Among 13 silver-doped crystals that contain silicon, one with a substitution energy of 2.31 eV within 0.30 eV is searched for. Each candidate is calculated in turn with PBE using the unnamed code. The table below lists the change in volume per atom of every candidate, as obtained in earlier calculations.

```json
[
  {"candidate": "CoCuSi4", "crystal structure": "R-3m", "defect": "Ag-doped, cell of 24 atoms", "change in volume (%)": 3.214},
  {"candidate": "AlCuSiSe4", "crystal structure": "Ama2", "defect": "Ag-doped, cell of 42 atoms", "change in volume (%)": 1.432},
  {"candidate": "Ti3TaSi4", "crystal structure": "Pmmm", "defect": "Ag-doped, cell of 32 atoms", "change in volume (%)": 0.921},
  {"candidate": "ZrWMo2Si4", "crystal structure": "Pmm2", "defect": "Ag-doped, cell of 32 atoms", "change in volume (%)": 0.669},
  {"candidate": "ZnSiAs2", "crystal structure": "R3m", "defect": "Ag-doped, cell of 28 atoms", "change in volume (%)": 0.839},
  {"candidate": "Zn2SiSnO6", "crystal structure": "R3", "defect": "Ag-doped, cell of 40 atoms", "change in volume (%)": 2.655},
  {"candidate": "Si3SnO8", "crystal structure": "Immm", "defect": "Ag-doped, cell of 48 atoms", "change in volume (%)": 3.122},
  {"candidate": "CoSi", "crystal structure": "CsCl type", "defect": "Ag-doped, cell of 32 atoms", "change in volume (%)": 3.190},
  {"candidate": "ZrTi3Si4", "crystal structure": "Pm", "defect": "Ag-doped, cell of 32 atoms", "change in volume (%)": 1.011},
  {"candidate": "Si2GeO6", "crystal structure": "C2", "defect": "Ag-doped, cell of 36 atoms", "change in volume (%)": 3.168},
  {"candidate": "CoNi4Si10", "crystal structure": "Immm", "defect": "Ag-doped, cell of 30 atoms", "change in volume (%)": 3.931},
  {"candidate": "Ni4Si3Ge", "crystal structure": "R3", "defect": "Ag-doped, cell of 32 atoms", "change in volume (%)": 3.071},
  {"candidate": "HfTiSi2", "crystal structure": "Pmc2_1", "defect": "Ag-doped, cell of 32 atoms", "change in volume (%)": 1.010}
]
```

Earlier results for silver-doped crystals that contain silicon show that those with a larger change in volume per atom mostly have a higher substitution energy. This is used to guide the choice of candidates.

For Ag-doped AlCuSiSe4, the first candidate, the substitution energy comes out as 0.27 eV. The result is too low. Ag-doped Ni4Si3Ge, whose change in volume per atom is larger at 3.071 %, follows and gives 2.34 eV. The search among the crystals ends here, since this one fulfils the condition.